Searching yttrium vacancies for a chosen defect formation energy

We have 12 yttrium vacancies and want one with a defect formation energy of 4.73 eV, give or take 0.40 eV. Each candidate gets its own PBEsol calculation in VASP. From earlier calculations, the outward shift of the neighbours of each candidate is known. The values are as follows.

```
candidate  crystal structure                                                                defect  mean outward shift of neighbours (Å)
YB2C2                 P4/mbm                                           Y vacancy, cell of 39 atoms                                  0.00
Y2Mg                     R32                    Y vacancy (next to 6 Mg and 6 Y), cell of 23 atoms                                  0.01
CaYPS                   Pmmm  Y vacancy, −1.6% biaxial strain in the (100) plane, cell of 31 atoms                                  0.07
La2LuY3O9               P3m1                             Y vacancy (site 3 of 3), cell of 44 atoms                                  0.26
Y2Sc2InN5               C2/m                                           Y vacancy, cell of 29 atoms                                  0.15
YScInN3                 P3m1                                           Y vacancy, cell of 23 atoms                                  0.14
YSc2InN4               I-4m2                                           Y vacancy, cell of 31 atoms                                  0.07
YVO4                I4_1/amd                                           Y vacancy, cell of 35 atoms                                  0.09
YAlO3                   Imma                                           Y vacancy, cell of 39 atoms                                  0.16
YC2                   I4/mmm                                           Y vacancy, cell of 23 atoms                                  0.05
Y3AlGaN5                  Cm                             Y vacancy (site 3 of 3), cell of 29 atoms                                  0.17
YNiBi                  I-4m2    Y vacancy, +2% biaxial strain in the (001) plane, cell of 23 atoms                                  0.02
```

For yttrium vacancies, earlier results link the two properties: where the outward shift of the neighbours is larger, the defect formation energy is mostly higher too. That pattern steers the search. We begin with the Y vacancy in YScInN3, which gives 8.64 eV. Since the value lies above the target, we choose the Y vacancy in CaYPS for its smaller outward shift of the neighbours, 0.07 Å. Its result is 7.23 eV. Too high. We turn to the Y vacancy in YNiBi, whose outward shift of the neighbours is smaller at 0.02 Å, and obtain 4.02 eV. To raise the value, we try the Y vacancy in YC2, with an outward shift of the neighbours of 0.05 Å, which is larger. It returns 4.70 eV. With that, the search finds its crystal and ends.